Searching crystals that contain magnesium for a given effective hole mass

Which of these 11 crystals that contain magnesium reaches an effective hole mass of 1.98 mₑ, within 0.07 mₑ? We find out by running PBEsol in VASP on one candidate after another. Here is the band gap for each candidate, taken from earlier calculations.

```
candidate          band gap (eV)
Ba2MgO3 (P-3m1)              2.0
Rb2Mg2SbP (P4mm)             1.1
MgZnAsI (P3m1)               0.4
Mg3ZnTe2SeS (Pm)             1.2
MgCd4HgSe3S3 (Cm)            0.7
MgHfO3 (C2/m)                4.3
Mg2Cd4HgSe7 (R3m)            0.3
Mg3Hg2S5 (I-4m2)             1.0
Mg3Hg3SeS5 (P31m)            0.6
Mg5ZnSe6 (Cmmm)              0.6
MgZnCo4O8 (F-43m)            0.6
```

We can use a trend from earlier results. For crystals that contain magnesium, the effective hole mass is mostly larger where the band gap is larger.

We begin with Mg2Cd4HgSe7, which gives 0.15 mₑ. Since the result is below the target, we pick Ba2MgO3, with a larger band gap of 2.0 eV. Result: 1.01 mₑ. By a linear estimate, the target should sit at a band gap near 3.9 eV. So we try MgHfO3, whose band gap of 4.3 eV is closest, and obtain 2.01 mₑ. That is within the tolerance, so the search is over.